Which of 10 crystals of three elements has a maximum zone-centre phonon frequency without LO shift of 231.48 cm⁻¹, within 30.00 cm⁻¹, is determined with SevenNet-l3i5+D3(BJ) in SevenNet, the maximum zone-centre phonon frequency without LO shift being calculated for one candidate at a time.

Earlier calculations give the following values of the bulk modulus for the candidates.

| candidate | structure | bulk modulus (GPa) |
|---|---|---|
| Ga3In4As7 | R3m | 57.37 |
| Al4BiAs3 | P3m1 | 60.00 |
| ScAlO3 | R32 | 204.41 |
| ZrSi5N8 | R-3m | 270.07 |
| GaIn5Se6 | Cm | 28.90 |
| Zn2Al2Se5 | P-3m1 | 37.68 |
| MgZn5O6 | R3 | 133.34 |
| MgCd4O5 | R3m | 104.85 |
| GeC3O8 | C2 | 85.49 |
| YInN2 | C2/m | 159.98 |

The choice is guided by earlier results for crystals of three elements, in which those with a higher bulk modulus mostly have a higher maximum zone-centre phonon frequency without LO shift.

For MgCd4O5, taken first, the maximum zone-centre phonon frequency without LO shift is found to be 558.64 cm⁻¹. As the value is too high, Zn2Al2Se5 is calculated next, its bulk modulus being lower at 37.68 GPa. The result is 455.90 cm⁻¹. Since the target has been exceeded, GaIn5Se6 is chosen for its lower bulk modulus of 28.90 GPa, and it gives 246.04 cm⁻¹. The crystal sought is thus found after three runs.